### Finding the share of Si replaced by Ge that gives NiSi2 (fluorite) a chosen longitudinal speed of sound

For NiSi2 (fluorite), the task is to find the share of Si replaced by Ge at which the longitudinal speed of sound equals 5.507 km/s to within 0.060 km/s. The runs below are PET-OMAD-S calculations done in UPET. The set of allowed settings is limited to 0, 37.5, 50, 75 and 100 %.

We start at 50 %. This gives 5.394 km/s. We are below the target, but one run cannot tell us the direction. A second run at 75 % gives 4.914 km/s. Since the last step went the wrong way, the next run is at 37.5 %, on the other side. The result is 5.548 km/s. With this result close enough to 5.507 km/s, the search ends after three runs.